**How the pressure changes the band gap of TiMnO3 (R3c)**

Which pressure gives TiMnO3 (R3c) a band gap of 1.571 eV? We accept any result within 0.007 eV. To find out, we run r2SCAN calculations in VASP. Keep in mind that only a few settings are available. They are 0, 2, 4 and 8 GPa.

We begin at 2 GPa. The first run gives 1.594 eV. The result is above the target. We do not yet know the direction to move. We try 8 GPa and get 1.491 eV. A straight line through the two latest points crosses the target at roughly 3.3 GPa. So we go to 4 GPa, the nearest setting. This gives 1.559 eV. The search ends without a match. The target is 1.571 eV. It lies between the results for 2 GPa and 4 GPa, which are neighbouring settings. Neither result is within the tolerance. 4 GPa comes closest, with 1.559 eV. By linear interpolation, the target would be reached at about 3.3 GPa.